### A search over pressure for the wanted mean nearest-neighbour distance of Al2O3 (R-3c)

Which pressure brings the mean nearest-neighbour distance of Al2O3 (R-3c) to 1.7985 Å? We accept anything within 0.0010 Å. To find out, we run rigid-ion Morse in LAMMPS 22 Jul 2025. Nothing between the listed points is computed. The available settings are 0, 5, 10 and 15 GPa.

First try: 0 GPa. That gives 1.8163 Å. The value came out too high. What we know is that pressure usually brings the atoms closer together. So 10 GPa is the sensible next step. It gives 1.7978 Å. That result falls inside the tolerance. The search ends here, with two runs in total. Between the runs, interpolation gives about 9.62 GPa for a value of exactly 1.7985 Å.